Suppose we need the mean nearest-neighbour distance of Mn3GaN (Pm-3m) to be 2.056 Å, to within 0.001 Å. At which shear strain between [110] and [001] does that happen? Calculations with MACE-MPA-0 in MACE can tell us. Before you choose, check which settings are available. The calculations exist only for 0, +1.8, +3.6 and +5.4 %.

Starting at 0 %, the result is 2.059 Å. At this point the search has one direction open: the first run used an end setting and its value was too high. So +1.8 % is next, and it gives 2.056 Å. That is within the tolerance of the target, so the search is finished.